The task in this entry is to find, among 12 crystals of space group C2/m, one whose shear modulus is 46 GPa within 5 GPa. Each candidate is calculated separately with PET-OMAD-S in UPET 0.3.1.

I list the mean nearest-neighbour distance of each candidate as found in earlier calculations.

```
candidate	mean nearest-neighbour distance (Å)
GeSn4PbSe6	2.9027
La4AlAgSn2	3.0466
Zr5CN4	2.2707
Ta2WC3	2.1932
ScAlInN3	2.1218
CaLaAg4Ge4	2.6657
Zr2Hf5C7	2.3060
Y2Si2O7	1.7457
Y9Sc2InN12	2.3559
Y2Sc2AlN5	2.1816
NbMoSi4	2.6253
Na3Lu2YS6	2.7315
```

In earlier results for crystals of space group C2/m, crystals with a larger mean nearest-neighbour distance mostly had a lower shear modulus. I rely on this when picking the next candidate.

Na3Lu2YS6 comes first and gives 25 GPa.

Since the result lies below the target, I choose a candidate with a smaller mean nearest-neighbour distance. It is CaLaAg4Ge4 (2.6657 Å), and the result is 35 GPa.

That is too low, so I turn to a crystal with a smaller mean nearest-neighbour distance: NbMoSi4, whose mean nearest-neighbour distance is 2.6253 Å. It gives 132 GPa.

After three runs, I have not found a suitable crystal. The results and the search rule place the mean nearest-neighbour distance of the wanted crystal between 2.6253 Å and 2.6657 Å, and no candidate left untried lies in that interval. The nearest value I obtained was 35 GPa, for CaLaAg4Ge4.